## Finding the biaxial strain in the (100) plane that gives GaIn3S4 (Cm) the wanted strain normal to the plane

The task here is to find the biaxial strain in the (100) plane at which GaIn3S4 (Cm) has a strain normal to the plane of -1.524 %, allowing 0.100 % either way. The calculations use r2SCAN+D3(BJ) in GPAW. I can only run the calculation at the following settings: -2, -1, +1 and +2 %.

The first run, at +1 %, gives -0.709 %.

My result is too high at this point. Since a crystal that is stretched in a plane usually gets thinner across it, the next setting should be +2 %. It gives -1.461 %.

That is close enough to the target of -1.524 %, and I stop after two runs.